Which of the 11 crystals of space group Pmmm has a density of 5.469 g/cm³, to within 0.400 g/cm³? Calculations with r2SCAN in the unnamed plane-wave code answer this, taking one candidate at a time. The mean atomic mass of each candidate, known beforehand, is given in the table.

```
candidate,mean atomic mass (u)
Al6NiRh3Ru2,61
Pb3Sb,186
RhIrWMo,144
ZnCd3O4,58
Y3Sc4GaN8,39
IrRuWMo,143
Ca3SnSe4,69
CoCuAgSn,87
SiGe2PbO8,42
Ge3Pb3Te5S,126
ZrHfTa2O8,63
```

Earlier results for crystals of space group Pmmm show that those with a higher mean atomic mass mostly have a higher density. This guides the choice of the next candidate.

Calculation begins with SiGe2PbO8, which gives 6.923 g/cm³.

Since the value lies above the target, Y3Sc4GaN8 is chosen for its lower mean atomic mass of 39 u. It yields 5.233 g/cm³.

This crystal is the one sought, and the search ends after two runs.